This section identifies which of 13 crystals of space group P-62m has a mean nearest-neighbour distance of 2.63 Å, within 0.04 Å. The mean nearest-neighbour distance is calculated for one candidate at a time with PBEsol in VASP 6.6.1.

Already known for all candidates is the mean atomic mass, shown in the table below.

```
candidate   mean atomic mass (u)
V3P2Se3                    56.46
Zr3HfCr2N6                 53.35
CaCd5O6                    58.18
Ta2CrN3                    75.99
HfFeB                      81.72
PbBi5                     208.68
NbV2N3                     39.47
MnNiP                      48.20
KS                         35.58
K5AgSe3                    60.03
LaCdPd                    119.25
ScAuSi                     90.00
GdAgGe                    112.58
```

Earlier results for crystals of space group P-62m show that those with a higher mean atomic mass mostly have a larger mean nearest-neighbour distance. This trend guides the choice of candidates.

The initial calculation, for CaCd5O6, yields 2.23 Å.

A result below the target calls for a crystal with a higher mean atomic mass. The next candidate, ScAuSi (90.00 u), gives 2.61 Å.

This crystal is therefore the one sought, and the search ends.